At what pressure does MgCN2 (R-3m) reach a mean nearest-neighbour distance of 1.456 Å, to within 0.002 Å? Calculations with r2SCAN in VASP answer this. We can run calculations at 0, 4, 8, 12 and 16 GPa and at no other settings.

At 0 GPa, the first value obtained is 1.467 Å. So far the result is too high, and we know that pressure usually brings the atoms closer together. That points to 8 GPa as the next setting. It gives 1.449 Å. On a straight line through the two most recent points, the target would be met at about 4.9 GPa. The closest available setting, 4 GPa, gives 1.457 Å. This meets the target of 1.456 Å within the tolerance, so no further runs are needed.

Summary of runs, earliest first:

```
pressure (GPa)  mean nearest-neighbour distance (Å)
0                                             1.467
8                                             1.449
4                                             1.457
```